Which of 12 crystals that contain cadmium has a formation energy of -1.0742 eV/atom, within 0.0500 eV/atom? This is answered by calculating the formation energy of one candidate at a time, with rev-vdW-DF2 in VASP. Previous calculations provide the volume per atom of each candidate. They are summarised in the table below.

| candidate | structure | volume per atom (Å³) |
|---|---|---|
| Cd7SnSe6S2 | P4mm | 22.9 |
| MgCdSnO3 | P4mm | 16.2 |
| CdMoCl6 | R-3m | 31.8 |
| ZnCdSn2O4 | Imm2 | 17.1 |
| CdSnO2 | Pm | 18.0 |
| Mg2CdSnSe4 | Pmm2 | 27.6 |
| ZnCdCuO3 | P4mm | 13.0 |
| MgCdO2 | P4/mmm | 12.3 |
| CdSn5Se6 | Cmm2 | 27.5 |
| CdBi2Sb2Te7 | P3m1 | 32.7 |
| Cd8TeSe5S2 | Pm | 23.2 |
| ZnCdGe2O4 | Cm | 12.8 |

For crystals that contain cadmium, the volume per atom and the formation energy have mostly risen together in earlier results. Those with a larger volume per atom tend to have a higher formation energy, and this guides the choice. First, Cd8TeSe5S2 is calculated. Its formation energy is -0.4776 eV/atom. The last result is too high, so a crystal with a smaller volume per atom is next: ZnCdCuO3, whose volume per atom is 13.0 Å³. It gives -0.8041 eV/atom. To bring the result down, the search picks a crystal with a smaller volume per atom: MgCdO2 (12.3 Å³). It gives -1.6723 eV/atom. To bring the result up, the search picks a crystal with a larger volume per atom: ZnCdGe2O4 (12.8 Å³). It gives -1.2627 eV/atom. This search did not find a matching crystal in four runs. Its results, read together with the search rule, place the wanted volume per atom between 12.8 Å³ and 13.0 Å³. No untried candidate has a volume per atom within those bounds. The closest value obtained was -1.2627 eV/atom, for ZnCdGe2O4.